### Worked example: a target transverse speed of sound among crystals that contain cobalt

Problem: 10 crystals that contain cobalt are candidates for a transverse speed of sound of 2.258 km/s, within 0.020 km/s. We calculate them one by one with SevenNet-0 in SevenNet 0.13.0.

Each candidate's mean atomic mass is available from the start:

```
candidate           mean atomic mass (u)
Co2Ni2Si3Ge (Pm)                   49.02
Al4Co (R-3m)                       33.37
HfCo2PtSi4 (Pm)                    75.47
Co4NiGe (P-6m2)                    61.18
CoCu3 (Cu3Au type)                 62.39
TiVCo2 (Pmm2)                      54.17
CoNiAsP (P3m1)                     55.88
MnCoSn2 (Imm2)                     87.82
Na2GaCoO4 (P-3m1)                  29.83
FeCoNiPd (Pmmm)                    69.97
```

Earlier results for crystals that contain cobalt show mean atomic mass and transverse speed of sound mostly moving in opposite directions: a higher mean atomic mass, a lower transverse speed of sound. The next candidate is chosen accordingly. We start with HfCo2PtSi4: 2.186 km/s. The result is below the target, so we move to a lower mean atomic mass and take FeCoNiPd, at 69.97 u. Result: 2.273 km/s. Its value matches 2.258 km/s within the tolerance, so this is the crystal looked for.